To find the strain along [0001] under uniaxial stress that gives Ni2Ir3RuSi3 (P3m1) a density of 11.586 g/cm³ (within 0.008 g/cm³), I ran UPET with PET-OMAD-S at several settings. The calculations can only be done at -3, -2, -1 and 0 %, so those are the values to pick from.

I began with a run at 0 %. It came out at 11.562 g/cm³.

The value so far is too low. We know that stretching a crystal usually lowers its density. So I tried -1 % next. It gives 11.601 g/cm³. I could not reach 11.586 g/cm³. The neighbouring settings -1 % and 0 % bracket it, but both results are outside the tolerance. -1 % is closest, with 11.601 g/cm³. A straight line between them crosses the target near -0.6 %.